Among 9 sheets that contain iodine, we seek one with an electron affinity of 3.9 eV (within 0.1 eV). Candidates are calculated singly, with r2SCAN+D3(BJ) in VASP 6.6.1, until one meets this. For each candidate, the band gap is already known from previous calculations. These values are collected below.

| candidate | form | band gap (eV) |
|---|---|---|
| LaI3 | 2 layers | 3.51 |
| SbI3 | 2 layers | 2.37 |
| CdI2 | single layer | 2.90 |
| Mg4I5Br3 | single layer | 4.37 |
| HgI2 | 5 layers | 1.60 |
| LaIO | single layer | 3.95 |
| SbAsI6 | single layer | 2.28 |
| Cd2I3Cl | 3 layers | 2.47 |
| PbI2 | parallel, I over I | 2.84 |

Among sheets that contain iodine, a larger band gap has mostly gone together with a smaller electron affinity in earlier results, and this is used to choose among the candidates. We start with PbI2. Its electron affinity is 3.7 eV. Since the value falls short of the target, the next candidate should have a smaller band gap. This is SbI3, at 2.37 eV, which yields 3.9 eV. This crystal meets the requirement, and the search is complete.